We search 9 films with (100) faces for one whose ionisation energy equals 4.15 eV within 0.08 eV. Each candidate requires a calculation with r2SCAN, carried out in VASP. For each candidate, the band gap has already been calculated. These values are collected in the following table.

```
candidate       crystal structure             film  band gap (eV)
AlIn2Sb3(100)               I-4m2            4.5 Å            1.3
Sr2HfSnO6(100)               I4/m            8.5 Å            3.0
In5Sb3P2(100)                Imm2            4.4 Å            1.6
Cs2S3(100)                 Cmc2_1           11.4 Å            1.8
YSc4N5(100)                  I4/m           10.8 Å            0.7
SiGe2(100)                   Imma  5.9 Å, H-capped            1.7
Mg4HgTe5(100)                 I-4           20.4 Å            1.9
SiSn(100)                    Imm2  4.2 Å, H-capped            2.1
Cd2SeS(100)                Pmn2_1            8.6 Å            1.9
```

Among films with (100) faces, a larger band gap has mostly been found together with a higher ionisation energy in earlier results. The search makes use of this.

1. We begin with In5Sb3P2(100), which gives 5.22 eV.
2. Since the value lies above the target, YSc4N5(100) follows, with its smaller band gap of 0.7 eV. It yields 3.63 eV.
3. The value is below the target, which points to a larger band gap. Accordingly, AlIn2Sb3(100) (band gap 1.3 eV) is calculated and gives 5.07 eV.

After three runs, the search ends without a match. The results so far, together with the rule that guided the search, place the wanted crystal at a band gap between 0.7 eV and 1.3 eV, yet none of the remaining candidates falls within that interval. The closest result was obtained for YSc4N5(100), at 3.63 eV.